The question here is which thickness of a film with (11-20) faces brings the mean nearest-neighbour distance of SiC (P3m1) to 1.745 Å, within 0.003 Å. We answer it with PBE calculations in VASP 6.6.1. Runs are possible at 4.6, 6.2, 7.7 and 9.3 Å, and at no other settings.

The first run, at 7.7 Å, gives 1.734 Å.

It is too low so far, but one run alone cannot tell us which way to move. A second run at 6.2 Å gives 1.718 Å.

That was the wrong direction, so the next run goes the other way, to 9.3 Å, and gives 1.743 Å.

With this result inside the tolerance, the search is complete after three runs.